Calculations with revPBE in PySCF were made for one candidate after another, to find among 13 crystals that contain silicon one with a minimum direct gap of 1.7 eV within 0.3 eV. The geometries used here came from an earlier relaxation with PBEsol. The mean atomic mass was already known for every candidate, as listed below.

| candidate | structure | mean atomic mass (u) |
|---|---|---|
| Si5Ge3 | Pmm2 | 44.79 |
| SiO2 | I4_1/amd | 20.03 |
| Si3N4 | P6_3/m | 20.04 |
| TiSiC2 | P-4m2 | 24.99 |
| SiGe | zinc blende | 50.36 |
| SiC | wurtzite | 20.05 |
| SiGe | P-6m2 | 50.36 |
| OsSi | P2_13 | 109.16 |
| Si3N4 | Fd-3m | 20.04 |
| SiGe | wurtzite | 50.36 |
| GeSiC2 | P-4m2 | 31.18 |
| RuSi | P2_13 | 64.58 |
| SiO2 | P4_12_12 | 20.03 |

Among crystals that contain silicon, a higher mean atomic mass had mostly gone with a smaller minimum direct gap in earlier results, and the candidates were chosen accordingly. The first candidate was OsSi, with a minimum direct gap of 0.6 eV. A result that low called for a lower mean atomic mass. The next candidate, RuSi, with a mean atomic mass of 64.58 u, gave 0.3 eV. Against the rule of thumb, the result for RuSi lay further from the target than before. The mean atomic mass thus did not account for everything, and the search proceeded. Since the value was below the target, the search moved to a lower mean atomic mass with SiGe (zinc blende), at 50.36 u, which gave 1.8 eV. This was the crystal that had been looked for, and the search ended.